At which biaxial strain in its plane does the film height of ScBiTe2S (single layer) reach 6.65 Å, within 0.01 Å? Calculations with PBEsol in Quantum ESPRESSO answer this. The data set covers 0, +1, +2 and +3 % and no other settings.

Run 1 is at +1 %. The result is 6.72 Å.

Too high. A single run gives no direction, so we try +2 %. The result is 6.65 Å.

The target is met within the tolerance. The search ends after two runs.